# Finding the biaxial strain in the (001) plane that gives Al2AsP (Cm) a target strain normal to the plane

The task is to find the biaxial strain in the (001) plane that gives Al2AsP (Cm) a strain normal to the plane of 0.60 %, to within 0.09 %. The runs use PBE in GPAW 26.7.0. Calculations are available only at the following settings: -1.6, -0.8, +0.8 and +1.6 %.

A first calculation at +1.6 % yields -0.79 %. The value so far is too low. Since a crystal that is stretched in a plane usually gets thinner across it, the next run moves to +0.8 %, which gives -0.40 %.

Drawing a straight line through the last two results puts the target near -1.25 %. At the nearest setting, -1.6 %, the result is 0.84 %. The linear estimate from the last two runs is about -1.14 %. We take -0.8 %, the nearest setting available, and obtain 0.41 %. Between the neighbouring settings -1.6 % and -0.8 % the result passes the target value of 0.60 %, but neither lies within the tolerance. The best available setting is -0.8 %, which gives 0.41 %. Interpolating linearly puts the target at about -1.15 %.

The table below lists every run described above, in the order in which it was made.

| strain (%) | normal strain (%) |
|---|---|
| 1.6 | -0.79 |
| 0.8 | -0.40 |
| -1.6 | 0.84 |
| -0.8 | 0.41 |